## Which biaxial strain in the (001) plane gives Al2NiRu (P4/mmm) the wanted in-plane stress

Runs with PBE in VASP are used to locate the biaxial strain in the (001) plane at which the in-plane stress of Al2NiRu (P4/mmm) equals 8.907 GPa, within 1.000 GPa. Settings that can be run are limited to -3, -1.5, +1.5 and +3 %.

The first calculation, at −3 %, yields −10.238 GPa. With the value too low, +1.5 % is taken next, since more stretching needs more tensile stress. Obtained: 4.624 GPa. A linear estimate gives about +2.8 %. Run at +3 %, nearest possible: 9.060 GPa. That meets the target 8.907 GPa within tolerance. Search stopped after three runs.